The task: find the thickness of a film with (100) faces at which Rb2S3 (Cmc2_1) has a minimum direct gap of 1.47 eV, to within 0.02 eV. We compute with PBE+D3(BJ) in VASP. The calculations start from structures already relaxed with PBEsol. Only 3.7, 7.4, 11 and 14.7 Å are available as settings for the runs.

We begin with 3.7 Å. The result is 1.77 eV. We start at the end of the available settings, and the value comes out too high. The remaining settings all lie on one side, so we take 7.4 Å next and find 1.73 eV.

That moves toward the target but falls short, so the next run is at 11 Å, which yields 1.47 eV. This matches the target 1.47 eV within the tolerance, so no further run is needed. The search uses three runs.